The task is to find which of 13 crystals of space group Cmmm has a Debye temperature of 409 K, within 20 K. The Debye temperature is calculated for one candidate at a time with PET-OMAD-S in UPET. Values of volume per atom for each candidate, from earlier calculations, are listed below.

```
candidate    volume per atom (Å³)
TaSi                         15.4
LaSc3N4                      12.9
Zr3VC4                       11.7
AlGaCu10Hg4                  13.9
Ta3Nb                        17.6
BaLaAl8                      21.7
ZrNb7N8                      10.6
HfNb7N8                      10.6
SnSeO4                       11.9
TiTaAl6                      15.6
Al6CuRu5                     13.1
LaYRu4Si4                    16.8
BaNaAl8                      22.1
```

Earlier results for crystals of space group Cmmm show that those with a larger volume per atom mostly have a lower Debye temperature. This guides the choice of candidates.

The search starts with BaNaAl8, which gives 352 K. Below target. Next is BaLaAl8, with a smaller volume per atom (21.7 Å³). Result: 254 K. With BaLaAl8 the deviation increased, against the expected trend. The volume per atom alone does not account for the result, so further runs follow. Since the value is below the target, LaYRu4Si4 is chosen next for its smaller volume per atom of 16.8 Å³. It yields 399 K. This is the required crystal. The search is complete after three runs.